Task: find the strain along [010] under uniaxial stress at which WMo3N4 (C2/m) has a transverse strain of −0.326 % (tolerance 0.070 %). Method: r2SCAN, in VASP. The admissible settings are -3, -1.5, +1.5 and +3 %, and no others.

The first run is at −3 % and gives 0.719 %. It is known that a crystal that is stretched in one direction usually shrinks across it. With the value too high, the search moves to −1.5 %, which gives 0.348 %. The linear estimate is about +1.2 %, and the nearest setting available is +1.5 %. It gives −0.348 %. That meets the target: +1.5 %, with −0.348 %, after three runs.